**Searching crystals of space group Cmcm for a chosen mean nearest-neighbour distance**

We looked among 9 crystals of space group Cmcm for one whose mean nearest-neighbour distance came to 2.5577 Å, within 0.0300 Å, calculating one candidate after another with PET-MAD-S 1.6 in UPET 0.3.1.

The mean atomic mass was already known for every candidate, as the table below lists.

```
candidate,mean atomic mass (u)
AgAu2,167.3
HfPt,186.8
Al6Cu2Ru,43.3
GaMo,82.8
InCu2N,64.0
CsLaZnTe3,120.0
C,12.0
GaIn3Te4,115.6
Ca2AuN,72.8
```

For crystals of space group Cmcm, earlier results suggested that a higher mean atomic mass usually meant a larger mean nearest-neighbour distance, so the search followed that lead.

Al6Cu2Ru was calculated first. Its mean nearest-neighbour distance came to 2.5075 Å.

Too low, and the search moved to a higher mean atomic mass, choosing InCu2N (64.0 u), which gave 2.0796 Å.

With InCu2N, the result drifted away from the target, showing that the mean atomic mass was not the whole story. The search carried on. Since the value was below the target, GaIn3Te4 was tried next, with a higher mean atomic mass of 115.6 u. The result was 2.8505 Å.

According to a linear estimate, the target corresponded to a mean atomic mass of about 96.0 u. The best match left was GaMo, at 82.8 u, giving 2.5725 Å.

The match was close enough to 2.5577 Å, and the search among the crystals ended with this one.